At which biaxial strain in the (010) plane does the effective hole mass of SiGeP2O (P2_1) reach 0.828 mₑ, within 0.005 mₑ? Calculations with r2SCAN in VASP can answer this. Runs were possible at a fixed set of settings only. These were 0, +0.5, +1 and +1.5 %.

At 0 %, the calculation gives 0.761 mₑ.

With +1 %, the value is 0.825 mₑ. This setting comes next because the first run, at one end of the range, gave a value that was too low. Only one side was left to try. This is close enough to the target of 0.828 mₑ. The search stops after two runs.